### Which of the crystals of space group P-43m has the wanted volume per atom

Task: among 11 crystals of space group P-43m, find one with a volume per atom of 32.455 Å³, within 0.600 Å³. Each candidate is calculated in turn with PET-MAD-S 1.6 in UPET. Known values of the mean atomic mass for all candidates:

```
candidate  mean atomic mass (u)
Ga4P3N                    48.23
Hg4SeS3                  122.19
Zn4Te3S                   84.55
Zn4SeS3                   54.58
Cd4SeS3                   78.10
In4Sb3P                  106.94
Ga4Sb3As                  89.89
Be4TeSe3                  50.07
Cd4Te3S                  108.06
Cd4H5F3                   42.64
HgPb3S4                  118.80
```

For crystals of space group P-43m, those with a higher mean atomic mass mostly have a larger volume per atom. This guides the choice. Start with Zn4Te3S. The result is 26.074 Å³. The value is too low. A higher mean atomic mass should help, so we try Cd4Te3S (108.06 u). It gives 32.589 Å³. The result meets 32.455 Å³. This is the crystal we sought, found after two runs.